## Picking one of the crystals that contain gallium by its minimum direct gap

The goal is a minimum direct gap of 2.611 eV, within 0.100 eV. The candidates are 13 crystals that contain gallium. We calculate them one after the other with G0W0@r2SCAN, using VASP 6.6.1. Structure relaxation was a separate step. It used another method, r2SCAN. The mean atomic mass of each candidate is already known. It is listed below.

| candidate | mean atomic mass (u) |
|---|---|
| GaInAg2S4 (I-42m) | 66.07 |
| GaN (rock salt) | 41.87 |
| Sc2GaInN4 (C2/m) | 41.31 |
| GaAl3As4 (P-43m) | 56.29 |
| GaSe (Pnnm) | 74.35 |
| Sc2GaIn2N5 (R-3m) | 45.93 |
| GaSnBO4 (Pnma) | 37.61 |
| SrGaBO4 (Pnma) | 33.16 |
| GaInCdO4 (R3m) | 51.56 |
| Ga4AsP3 (R3m) | 55.84 |
| AlGaIn2P4 (R3m) | 56.28 |
| AlGa2N3 (Imm2) | 34.74 |
| Ga3As2P (I-4m2) | 65.00 |

Which candidate comes next? For crystals that contain gallium, earlier results help. A higher mean atomic mass there mostly means a smaller minimum direct gap.

1. The first candidate is GaInCdO4. The calculation gives 2.020 eV.
2. This falls short. We try Sc2GaIn2N5, with a lower mean atomic mass of 45.93 u. It gives 2.612 eV.

This is the crystal we were looking for.